Band gap of CuCl2 (C2/m) as a function of number of layers, and where it meets the target

We want to know at which number of layers the band gap of CuCl2 (C2/m) comes to 3.168 eV, give or take 0.006 eV. The calculations were done with PBE0 in the unnamed plane-wave code. Before these calculations, the structures had been relaxed with r2SCAN+D3(BJ). I should say that runs are possible at 1, 2, 3 and 4 layers and at nothing in between.

The first run, at 1 layer, gave 3.277 eV. The first run was at one end of the available settings, and its result came out too high. That leaves only the settings on one side, so the next run used 2 layers, which gives 3.198 eV.

That step went the right way but not far enough, so the next run was at 4 layers, further on. It gave 3.148 eV. The target is between what 2 layers and 4 layers gave, so I chose 3 layers in between. That gave 3.165 eV. This result is close enough to 3.168 eV, so no further runs are needed. The search took four runs in total.